Finding the biaxial strain in the (110) plane that gives ZrO2 (I4_1/amd) a chosen band gap

The question is which biaxial strain in the (110) plane brings the band gap of ZrO2 (I4_1/amd) to 3.864 eV, within 0.008 eV. Runs with PBEsol in the unnamed code are used to find it. The search is restricted to -3, -2, -1 and 0 %, since runs are possible at these settings alone.

The initial setting is 0 %. It gives 3.898 eV. The first run was made at an extreme setting. Its result was too high. This left only the settings on one side as candidates. The next choice was -2 %, which gave 3.806 eV. Following a straight line through the two latest results, the target should lie near -0.7 %. The run is made at -1 % and yields 3.860 eV. The target was 3.864 eV, and this result lies within the tolerance. The search therefore ends.